The aim is to find, among 16 crystals that contain arsenic, one with an effective electron mass of 0.15 mₑ within 0.02 mₑ. Candidates are calculated one by one using PBE+D3(BJ) in CP2K.

Each candidate's minimum direct gap has already been calculated. The values are summarised in the table below.

| candidate | structure | minimum direct gap (eV) |
|---|---|---|
| Al3GaSbAs3 | Ima2 | 0.514 |
| AlGa2As3 | P6_3mc | 0.661 |
| AlAsO4 | P3_221 | 3.905 |
| Al5SbAs2P2 | R3m | 0.753 |
| K4AsF | R-3m | 0.697 |
| AlB7As8 | Imm2 | 0.444 |
| BAs | zinc blende | 3.324 |
| Al4AsP3 | P-43m | 1.355 |
| Al3InSbAs3 | Ima2 | 0.639 |
| MgGeAs2 | I-42d | 0.625 |
| Al4Sb2AsP | Cm | 0.450 |
| AlBAs2 | P-4m2 | 0.787 |
| Al5Sb4As | R3m | 0.485 |
| SrZnAsI | Pmm2 | 1.455 |
| AlGa2InAs4 | P-4m2 | 0.337 |
| CsAsH2O4 | P2_1 | 3.890 |

In earlier results for crystals that contain arsenic, crystals whose minimum direct gap is larger mostly have an effective electron mass that is larger as well. This trend steers the search.

We begin with BAs, which gives 0.29 mₑ.

The result lies above the target. We therefore move to a smaller minimum direct gap and try SrZnAsI (1.455 eV), which gives 0.21 mₑ.

Too high. The next choice is Al5SbAs2P2, whose minimum direct gap of 0.753 eV is smaller, and it yields 0.33 mₑ.

Against the rule of thumb, Al5SbAs2P2 takes the value further from the target. Clearly the minimum direct gap is not all that matters, and the search goes on. As the value exceeds the target, a crystal with a smaller minimum direct gap is chosen next. This is AlGa2InAs4, at 0.337 eV, and the result is 0.03 mₑ.

Linear estimate for the minimum direct gap at the target: about 0.503 eV. Nearest remaining candidate: Al3GaSbAs3, at 0.514 eV, giving 0.14 mₑ.

That matches the target within the tolerance, and the search stops.